The aim is to find the biaxial strain in the (100) plane at which W4Te3Se5 (Cm) has an effective hole mass of 0.95 mₑ (within 0.01 mₑ), using PBE+D3(BJ) calculations carried out with GPAW 26.7.0. Only the settings 0, +0.8, +1.6 and +2.4 % were accessible in the calculations.

The first run, at 0 %, gives 1.02 mₑ. At the outermost setting the value already exceeded the target, which leaves settings on one side only. Of these, +1.6 % is run next, with a result of 0.90 mₑ. From a straight line through the two most recent results, the target should be met at roughly +0.93 %. At +0.8 %, the nearest available setting, the result is 0.95 mₑ. This lies within the tolerance, so the search ends here.